Tuning the strain normal to the plane of MgZn3O4 (I-42m) by biaxial strain in the (100) plane

The question here is which biaxial strain in the (100) plane gives MgZn3O4 (I-42m) a strain normal to the plane of −2.1 %, within 0.4 %, and we settled it with PET-OMat-S+D3(BJ) calculations in UPET. Calculations are available only at -3, -1.5, +1.5 and +3 %, so the answer is limited to these settings.

We started at −1.5 %, which gives 2.1 %. The value so far is too high, and since a crystal that is stretched in a plane usually gets thinner across it, the next run moved to +3 %, which gave −4.6 %. The last two runs, joined by a straight line, suggest roughly +1.3 %, and the nearest setting we could use, +1.5 %, yields −2.3 %. This lies within the tolerance around the target of −2.1 %, so the search ends after three runs.